Lattice parameter a of La2O3 (P-3m1) as a function of pressure

Using VASP with LDA, runs for La2O3 (P-3m1) at different values of pressure are made until the lattice parameter a comes within 0.0020 Å of 3.8744 Å. Only 0, 2, 4, 6 and 8 GPa are available as settings for the runs.

First run at 6 GPa: 3.8598 Å. Current result is too low, and pressure usually shortens the lattice parameters. That points to 2 GPa, which comes out at 3.8754 Å. Close enough to 3.8744 Å. Done after two runs. Exactly 3.8744 Å would correspond to about 2.26 GPa, interpolated between runs.